# Searching crystals of three elements for a crystal with the effective hole mass I need

The aim is to find, among 12 crystals of three elements, a crystal whose effective hole mass is 1.654 mₑ to within 0.060 mₑ. Each candidate is calculated in turn with PBE using PySCF 2.15.1. The crystal structures were relaxed beforehand with PBEsol. The table below lists the band gap for each candidate, taken from earlier calculations.

| candidate | structure | band gap (eV) |
|---|---|---|
| Ca3PCl3 | Pm-3m | 1.8 |
| HgPbSe2 | P3m1 | 0.4 |
| ZrSnO3 | P4mm | 1.3 |
| LuYO3 | P3m1 | 4.3 |
| ScBN2 | P3m1 | 2.0 |
| Ba3PbTe4 | Pm-3m | 0.9 |
| LiSbSe2 | P3m1 | 0.3 |
| Ba4TeSe3 | Pm-3m | 1.8 |
| ZrGeO4 | Cmmm | 1.3 |
| Al2SbAs | Pmn2_1 | 0.9 |
| Cs2HgSe2 | Pbam | 2.0 |
| ScB3N4 | P-43m | 2.9 |

Earlier results for crystals of three elements show that those with a larger band gap mostly have a larger effective hole mass, which helps guide the choice of the next candidate.

The first candidate is Al2SbAs, and its effective hole mass comes out at 0.336 mₑ. The value falls short, so the next choice is ScB3N4, whose band gap of 2.9 eV is larger. Its result is 1.638 mₑ. This is the one we were after, which ends the search after two runs.